**Locating the pressure at which Li (bcc) attains a target volume per atom**

We determine the pressure at which the volume per atom of Li (bcc) reaches 19.0 Å³ within 0.1 Å³, using PBEsol calculations in the unnamed plane-wave code. Calculations are available only at the following settings: 0, 0.5, 1 and 2 GPa.

The first setting, 0 GPa, yields 20.2 Å³. The result so far is too high. Given that pressure lowers the volume per atom, 1 GPa is chosen next and yields 19.0 Å³. This agrees with the target within the tolerance. The search ends after two runs.